# Finding the biaxial strain in the (001) plane that gives Al2CuAg2 (Immm) a target in-plane stress

This search looks for the biaxial strain in the (001) plane that brings the in-plane stress of Al2CuAg2 (Immm) to -1.5 GPa within 0.1 GPa, using UPET with PET-MAD-S 1.6. The set of settings that can be run is fixed to -1, -0.5, +0.5 and +1 %.

We start at +0.5 % and get 0.7 GPa. We know that more stretching needs more tensile stress. With the current value too high, the workflow steps to -1 % and obtains -1.5 GPa. The result falls within the tolerance, which completes the search.